### Selection from crystals that contain scandium by band gap

A crystal with a band gap of 1.673 eV, within 0.090 eV, was sought among 10 crystals that contain scandium. The band gap was calculated for one candidate after another with r2SCAN in VASP 6.6.1. Before these calculations, the structures were relaxed with PBEsol. The candidates are listed below together with their mean atomic mass, known from before.

```
candidate	mean atomic mass (u)
ScTaInC (P-6m2)	88
YScGaN3 (Cm)	41
Sc4AlN5 (R-3m)	28
ScGa2InN4 (R-3m)	44
ScHfGaAu (F-43m)	123
Sc2Al2GaN5 (Imm2)	28
Sc3SnC (Pm-3m)	53
ScCuW2O8 (P2)	50
MgScPtSi (P6_3mc)	73
ScAl3 (Cu3Au type)	31
```

For crystals that contain scandium, a higher mean atomic mass has been found in earlier results to go mostly with a smaller band gap. The choice was guided by this. The search was started with ScTaInC, which gave 0.000 eV. Too low a result was obtained, and the next candidate, YScGaN3, was picked for its lower mean atomic mass of 41 u. Its result is 2.170 eV. A straight line through the last two results puts the target at a mean atomic mass of about 52 u. Of the candidates left, Sc3SnC comes nearest (53 u), and it gave 0.000 eV. By a linear estimate through the last two results, the target lies at a mean atomic mass of about 44 u. Among the remaining candidates, ScGa2InN4 is closest, at 44 u, and gave 1.873 eV. The last two results, joined by a straight line, reach the target at a mean atomic mass of about 45 u. The candidate nearest to this, ScCuW2O8 (50 u), gave 0.949 eV. Based on the runs so far and the rule that guided them, a mean atomic mass between 44 u and 50 u would be required. None of the remaining candidates lies in that interval, so the search has been ended. ScGa2InN4 came closest, at 1.873 eV.